The aim is to find the strain along [0001] under uniaxial stress at which the minimum direct gap of AlGa5N6 (R3) equals 2.82 eV to within 0.01 eV. Calculations were performed with r2SCAN+D3(BJ) in GPAW 26.7.0. The structures used in these calculations had previously been relaxed with r2SCAN. Within this data set, the setting takes the values -1, -0.5, 0, +0.5 and +1 % only.

A first run was made at -0.5 %. It gives 2.89 eV. Since the result exceeds the target and one run does not indicate the direction, a second calculation was made at +0.5 %. It yields 2.82 eV. This value lies within the tolerance of the target, and the search stops here.